La2Sn (P6_3/mmc): the share of La replaced by Ca required for a prescribed lattice parameter a

For La2Sn (P6_3/mmc), we searched for the share of La replaced by Ca yielding a lattice parameter a of 5.402 Å within 0.010 Å, with each run calculated at the PET-MAD-S 1.6 level in UPET. Runs can be carried out only at 0, 25, 50, 75 and 100 %, with no intermediate settings.

We began at 50 %, which yields 5.502 Å. This exceeds the target, so a second run at 0 % was needed to see which way to proceed, and it gives 5.653 Å. The linear estimate based on the last two runs is about 83 %, and the closest setting that can be used, 75 %, gives 5.399 Å. Since this is within the tolerance, the search is complete after three runs.